### Selection of a crystal of prescribed longitudinal speed of sound from crystals of space group Pmmm

For 14 crystals of space group Pmmm, the longitudinal speed of sound is computed candidate by candidate with r2SCAN in VASP until one reaches 6.4 km/s within 0.2 km/s.

From earlier calculations, the candidates have the following mean nearest-neighbour distances:

| candidate | mean nearest-neighbour distance (Å) |
|---|---|
| SiGeSn2O8 | 1.90 |
| VNi4Mo | 2.50 |
| Si3SnO8 | 1.80 |
| Pb4Te3Se | 3.19 |
| Pb4TeSe2S | 3.05 |
| SnSiO4 | 1.87 |
| SiGe2SnO8 | 1.86 |
| GeSnO4 | 1.95 |
| Hf2SiSnO8 | 1.95 |
| Pb4SeS3 | 2.99 |
| Zr2CN | 2.30 |
| AgPtW3Mo3 | 2.80 |
| HfSiGeSnO8 | 1.92 |
| AlNiCuIr | 2.51 |

The selection is guided by earlier results for crystals of space group Pmmm: in these, the longitudinal speed of sound mostly falls as the mean nearest-neighbour distance rises. Initial candidate: Pb4TeSe2S, with 3.4 km/s. The result is too low. Next is a crystal with a smaller mean nearest-neighbour distance: Zr2CN, with 2.30 Å. It gives 8.4 km/s. Assuming a straight line through the last two results, the target lies at a mean nearest-neighbour distance of about 2.60 Å. AlNiCuIr (2.51 Å) is closest and yields 5.4 km/s. The last two points, taken as linear, give a mean nearest-neighbour distance of about 2.44 Å for the target. The nearest remaining candidate, VNi4Mo with 2.50 Å, gives 6.4 km/s. VNi4Mo meets the target with 6.4 km/s (target 6.4 km/s), after four runs.